This problem asks for the pressure that brings the minimum optical phonon frequency of InBPN (P3m1) to 123.2 cm⁻¹, within 0.4 cm⁻¹. Each run is a PET-OMat-S calculation in UPET. The settings for which runs can be made are limited to 0, 4, 8 and 12 GPa. Values between or beyond these cannot be calculated.

Starting at 0 GPa, the calculation gives 126.2 cm⁻¹. The first run, at the extreme setting, gave a value that was too high, which leaves only one direction open. The run at 8 GPa comes next and yields 120.3 cm⁻¹. A linear estimate from the last two results places the target at about 4.1 GPa. The closest setting available, 4 GPa, gives 123.0 cm⁻¹. The result agrees with the target of 123.2 cm⁻¹ within the tolerance, so the search is complete after three runs.